Finding the share of Zn replaced by Hg at which ZnSe (wurtzite) reaches a target mean nearest-neighbour distance

To locate the share of Zn replaced by Hg at which ZnSe (wurtzite) attains a mean nearest-neighbour distance of 2.45 Å within 0.01 Å, we performed r2SCAN calculations in the unnamed plane-wave code at several settings. Within the present set of calculations, the setting can take only the values 0, 25, 50, 75 and 100 %, and values in between are not accessible.

At 100 %, the starting point of the search, the result is 2.68 Å. The extreme setting used in the first run produced a value that was too high, which leaves only one side of the range open. The run with 50 % follows and gives 2.51 Å. A straight line through the last two runs reaches the target at about 32 %. The nearest available setting is 25 %, and there the calculation gives 2.48 Å. Moving on in the same direction, as the last step did not go far enough, we calculate at 0 % and obtain 2.45 Å. With this value inside the tolerance, the search is complete after four runs.